### Finding the strain along [0001] under uniaxial stress that gives GaCuO2 (R-3m) a target band gap

Goal: a band gap of 1.61 eV for GaCuO2 (R-3m), within 0.01 eV, by varying the strain along [0001] under uniaxial stress. All runs use mTASK in VASP. Geometries were relaxed with r2SCAN in a preceding step. Only the settings -0.8, 0, +0.8 and +1.6 % are available for runs.

At 0 %, the first calculation gives 1.71 eV.

This is too high, and one run does not show which way to go, so a second run is made at +0.8 %. It gives 1.67 eV.

The linear estimate from the last two runs is about +2.00 %. The next run uses the nearest available setting, +1.6 %, and gives 1.61 eV.

This is within the tolerance, so the search ends.